The aim of this numerical experiment is to find, among 10 crystals that contain carbon, one whose mean nearest-neighbour distance is 1.99 Å within 0.01 Å. The mean nearest-neighbour distance is calculated with PET-OMat-S in UPET, one candidate at a time.

The candidates are listed below together with their mean atomic mass, which is known beforehand.

| candidate | mean atomic mass (u) |
|---|---|
| Ni2TeCS2 (P2_1) | 53.5 |
| Ta2VC3 (C2/m) | 74.8 |
| Hf5CN4 (I4/mmm) | 96.0 |
| Si3Ge2C (I-4m2) | 40.3 |
| Hf4CN2 (Cmme) | 107.7 |
| Zr2HfCN2 (Immm) | 66.8 |
| ZrSiC2 (R3m) | 35.8 |
| Ti2TaAlC2 (P6_3/mmc) | 54.6 |
| Mn6Ga2CN (P4/mmm) | 49.5 |
| Hf2TiNbC4 (C2/m) | 68.2 |

Among crystals that contain carbon, a higher mean atomic mass has in earlier results mostly gone together with a larger mean nearest-neighbour distance. The search uses this to decide which candidate to try. As the first candidate we take Hf5CN4. Its mean nearest-neighbour distance comes out at 2.26 Å. This is too high, so the next candidate should have a lower mean atomic mass. We choose Si3Ge2C, whose mean atomic mass is 40.3 u, and obtain 2.20 Å. To bring the value down toward the target, a crystal with a lower mean atomic mass is chosen next: ZrSiC2, at 35.8 u, which gives 1.99 Å. That agrees with the target of 1.99 Å closely enough, so this is the crystal in question, and the search stops.